### The minimum direct gap of films that contain arsenic: a screening for a target value

The question is which of 13 films that contain arsenic has a minimum direct gap of 1.52 eV, to within 0.06 eV. Candidates are calculated one after the other with LDA in the unnamed code.

The table below lists the mean nearest-neighbour distance for each candidate. These values come from earlier calculations.

| candidate | crystal structure | film | mean nearest-neighbour distance (Å) |
|---|---|---|---|
| In4As3N(11-20) | R3m | 4.1 Å | 2.370 |
| AlGaBiAs(11-20) | R3m | 10.5 Å | 2.503 |
| AlAs(10-10) | wurtzite | 10.4 Å | 2.400 |
| In3AsP2(11-20) | P3m1 | 4.2 Å | 2.484 |
| GaInSbAs(11-20) | R3m | 8.5 Å | 2.538 |
| Hg2AsI(11-20) | R3m | 8.9 Å | 2.567 |
| Ga5AsP2N2(11-20) | R3m | 7.2 Å | 2.067 |
| Ga3AsP2(11-20) | P3m1 | 3.9 Å | 2.287 |
| In3Sb2As(110) | – | 14 Å, As at the surface | 2.710 |
| Ga2SbAs(110) | – | 9 Å, As at the surface | 2.495 |
| Ga2In3As2P3(010) | Imm2 | 4.0 Å | 2.393 |
| NaYAsBr(11-20) | R3m | 4.1 Å | 2.719 |
| Ga2AsP(11-20) | R3m | 3.9 Å | 2.300 |

Among films that contain arsenic, a larger mean nearest-neighbour distance mostly goes with a smaller value of the minimum direct gap, according to earlier results. The search uses this relation.

For the first candidate, Ga2In3As2P3(010), the minimum direct gap is 1.24 eV. Since the result is too low, a candidate with a smaller mean nearest-neighbour distance is chosen. Ga2AsP(11-20) has a mean nearest-neighbour distance of 2.300 Å and gives 1.84 eV. Drawing a straight line through the two latest results gives a mean nearest-neighbour distance of roughly 2.350 Å. Among those left, In4As3N(11-20) lies nearest, at 2.370 Å. It yields 1.50 eV. With this result the sought crystal is found. The search is complete.